**Finding the pressure at which HgCdTe2 (P3m1) attains a chosen maximum zone-centre phonon frequency without LO shift**

I sought the pressure at which the maximum zone-centre phonon frequency without LO shift of HgCdTe2 (P3m1) reaches 150.3 cm⁻¹ within 1.0 cm⁻¹, using MACE-MPA-0+D3(BJ) calculations in MACE. Calculations can be carried out only at the following settings: 0, 1, 2 and 4 GPa.

The initial calculation at 0 GPa resulted in 137.2 cm⁻¹.

My first run, at an end of the range of settings, fell short of the target. With every remaining setting on one side of it, I continued with 2 GPa and obtained 150.3 cm⁻¹. The result agrees with the target within the tolerance, and the search was complete after two runs.